The task is to find the share of Ir replaced by Rh at which the density of AlIr (CsCl type) reaches 10.52 g/cm³, within 0.40 g/cm³. MACE-MPA-0 calculations in MACE 0.3.16 provide the answer. We can run calculations only at 0, 33.3, 66.7 and 100 %.

We start at 0 % and obtain 13.35 g/cm³. The search opens at the extreme end of the range, and the result there is too high. That leaves settings on one side only. We run 66.7 % next and obtain 9.77 g/cm³. Since the results at 0 % and 66.7 % bracket the target, we try 33.3 %, which lies in between, and get 11.56 g/cm³. The available settings do not include one that hits the target. Settings 33.3 % and 66.7 % are adjacent and their results enclose 10.52 g/cm³, but both miss the tolerance. Setting 66.7 % gives the closer value, 9.77 g/cm³. A straight line through the two results crosses the target at about 53 %.